Searching crystals that contain nitrogen for a target electronic permittivity

Which of 10 crystals that contain nitrogen has an electronic permittivity of 5.21, within 0.10? Candidates are calculated one at a time with LDA in Quantum ESPRESSO 7.5. The geometries used here come from an earlier relaxation with PBEsol. The table below collects the band gap of each candidate, known from previous calculations.

```
candidate,structure,band gap (eV)
AlBN2,R3m,3.05
Si5GeN8,F-43m,3.40
CaBe2N2,P-3m1,1.83
ScGaInN3,P3m1,1.47
RbN3,P4/mmm,3.59
Si3N4,Fd-3m,3.26
ScAl3N4,P3m1,2.94
Li3N,P6/mmm,1.13
ScAlGa2N4,P-42m,2.56
NaNO3,R-3c,2.94
```

For crystals that contain nitrogen, past results show a larger band gap usually together with a lower electronic permittivity. Candidates are picked accordingly.

First candidate: Li3N, with an electronic permittivity of 5.76.

Too high. Next is ScGaInN3, which has a larger band gap (1.47 eV), giving 9.55.

The result for ScGaInN3 moved away from the target, against the rule of thumb, so band gap is not all that counts. The search goes on. With the value too high, Si3N4 comes next for its larger band gap of 3.26 eV, and it gives 5.27.

That matches the target within tolerance, and the search ends with this crystal.